### Which pressure gives CoNi2RuSi8 (R-3m) the wanted lattice parameter c

I looked for the pressure that brings the lattice parameter c of CoNi2RuSi8 (R-3m) to 37.58 Å, within 0.03 Å, using PBEsol in the unnamed code and trying one setting after another. Bear in mind that the calculations can be set up at 0, 3, 6, 9 and 12 GPa and at no other settings.

At 0 GPa, the first calculation came out at 37.95 Å. The value so far was too high, and since pressure usually shortens the lattice parameters, the next setting had to lie on the side that corrects this. I chose 3 GPa, which gave 37.77 Å. Drawing a straight line through the last two results puts the target at roughly 6.2 GPa. The closest setting I could use was 6 GPa, and there the result was 37.60 Å. Since this lies within the tolerance, the search was complete after three runs.

All of the runs described so far are listed below, from first to last.

| pressure (GPa) | c (Å) |
|---|---|
| 0 | 37.95 |
| 3 | 37.77 |
| 6 | 37.60 |